This search examines 8 crystals with the wurtzite structure for a band gap of 0.5 eV, with a tolerance of 0.1 eV. Each candidate is calculated individually with LDA, using FLEUR. The calculations were performed on structures that had been relaxed with PBE+D3(BJ) beforehand.

As a basis for the selection, the table lists the previously known mean atomic mass of each candidate.

| candidate | mean atomic mass (u) |
|---|---|
| CdS | 72.2 |
| CuBr | 71.7 |
| ZnO | 40.7 |
| AuSe | 138.0 |
| CuCl | 49.5 |
| GaN | 41.9 |
| BiSe | 144.0 |
| CdTe | 120.0 |

Earlier results for crystals with the wurtzite structure show that those with a higher mean atomic mass mostly have a smaller band gap. This guides the choice of candidates.

The first calculation, for BiSe, gives 0.0 eV. As the result falls short of the target, the next candidate should have a lower mean atomic mass. CdTe, at 120.0 u, is chosen and yields 0.5 eV. This crystal therefore meets the target of 0.5 eV, and the search concludes after two runs.